Selection among crystals of space group Cm that contain selenium by maximum zone-centre phonon frequency without LO shift

Among 8 crystals of space group Cm that contain selenium, one with a maximum zone-centre phonon frequency without LO shift of 813.6 cm⁻¹, within 9.0 cm⁻¹, is sought. Calculations use PBEsol in GPAW 26.7.0, one candidate per run. Candidate mean nearest-neighbour distances from earlier calculations are tabulated below.

| candidate | mean nearest-neighbour distance (Å) |
|---|---|
| Cd5HgTe3Se3 | 2.67 |
| AlGaSe3 | 2.45 |
| MgCd2HgSe4 | 2.61 |
| GeSnTeSe | 2.83 |
| LiBSe2 | 2.08 |
| Au2GeSe3 | 2.48 |
| Ge4Te2SeS | 2.65 |
| Ge4TeSeS2 | 2.58 |

Guide for crystals of space group Cm that contain selenium: a larger mean nearest-neighbour distance mostly means a lower maximum zone-centre phonon frequency without LO shift, according to earlier results. First run: AlGaSe3, giving 394.5 cm⁻¹. To raise the value, a crystal with a smaller mean nearest-neighbour distance is taken: LiBSe2, at 2.08 Å. Its result is 812.8 cm⁻¹. This crystal meets the target of 813.6 cm⁻¹ within tolerance. The search ends after two runs.